Which of 13 crystals that contain nickel has a Fermi velocity of 3.495 ×10⁵ m/s, within 0.100 ×10⁵ m/s? The Fermi velocity is calculated with LDA in GPAW 26.7.0, one candidate at a time. The atomic positions and cell shapes come from an earlier relaxation with r2SCAN.

To guide the search, we use the mean atomic mass of each candidate, which is already available:

| candidate | structure | mean atomic mass (u) |
|---|---|---|
| NiPtRu2 | Pmmm | 113.98 |
| BaZn2Ni | R3m | 81.70 |
| NiRu3 | Pmm2 | 90.48 |
| NiSi | Pmmn | 43.39 |
| BaNiCu2 | R3m | 80.78 |
| VNi2 | Immm | 56.11 |
| BaNiIr2 | R3m | 145.12 |
| Ni3Sn | I4/mmm | 73.70 |
| NiS | NiAs type | 45.38 |
| CoNiPt2 | P3m1 | 126.95 |
| Ni2AgSn | F-43m | 85.99 |
| MgGaNi2 | Heusler | 52.85 |
| NiPt2Rh | P3m1 | 137.94 |

Since earlier results for crystals that contain nickel show the Fermi velocity mostly falling as the mean atomic mass rises, we choose candidates with this in mind.

1. Our first choice is NiPt2Rh, which gives 2.644 ×10⁵ m/s.
2. The result is below the target. The next candidate should have a lower mean atomic mass, so we take NiPtRu2 (113.98 u) and obtain 2.891 ×10⁵ m/s.
3. A straight line through the last two results puts the target at a mean atomic mass of about 55.39 u. Of the remaining crystals, VNi2 comes nearest (56.11 u), and it gives 3.454 ×10⁵ m/s.

This is the crystal we were looking for, so the search ends after three runs.